This part looks for the pressure that gives BaZrSeO2 (P4/mmm) a volume per atom of 17.741 Å³, within 0.070 Å³. All runs use PBEsol in the unnamed plane-wave code. The workflow supports runs at 0, 2.5, 5 and 10 GPa and at no other settings.

At 0 GPa, the first run gives 19.261 Å³. So far the result is too high. We know that pressure lowers the volume per atom, and that points the search toward 5 GPa. The run with 5 GPa gave 18.434 Å³. A straight line through the last two runs reaches the target at about 9.2 GPa. The nearest available setting is 10 GPa, which gives 17.772 Å³. That falls within the tolerance, which finishes the search after three runs.